r2SCAN+D3(BJ) calculations in the unnamed code locate the pressure that gives ZrHfNbVO8 (I-4) a lattice parameter a of 4.984 Å, within 0.002 Å. The setup permits calculations at 0, 1.5, 3, 4.5 and 6 GPa and at no other settings.

The first run, at 4.5 GPa, gives 4.955 Å. The current result is too low, and pressure usually shortens the lattice parameters. The search therefore tries 3 GPa next and obtains 4.965 Å. The linear estimate from the last two runs puts the target near 0.1 GPa. We run the closest setting, 0 GPa, and get 4.985 Å. This is close enough to 4.984 Å to meet the tolerance, so no further runs follow.

The following table collects all runs from this study in the order they were carried out.

| pressure (GPa) | a (Å) |
|---|---|
| 4.5 | 4.955 |
| 3 | 4.965 |
| 0 | 4.985 |